This section finds the pressure that gives CuAg2Sn (Pmm2) a density of 10.0 g/cm³, within 0.1 g/cm³. All runs used PET-MAD-S 1.6 as implemented in UPET. Only 0, 5, 10, 15 and 20 GPa are available as settings for the runs.

At 10 GPa, the result is 10.4 g/cm³. The current result is too high. Because pressure raises the density, the search moved to 5 GPa, which gave 10.0 g/cm³. The result is close enough to 10.0 g/cm³, so no further runs were needed.